The question is at which pressure the lattice parameter c of MoSi2 (I4/mmm) reaches 7.7530 Å, within 0.0030 Å. We answer it with r2SCAN calculations in VASP. For this question, the choice is limited to 0, 2.5, 5 and 7.5 GPa, since those are the only settings at which runs are possible.

We start at 0 GPa. This gives 7.8213 Å.

At this point the result is too high. It is known that pressure usually shortens the lattice parameters. Following that, the next run uses 5 GPa, and the value there is 7.7741 Å.

The last two runs suggest, by a straight line, a setting of about 7.2 GPa. At 7.5 GPa, the closest available, the result is 7.7521 Å.

This is acceptably close to the target of 7.7530 Å, so the search is complete.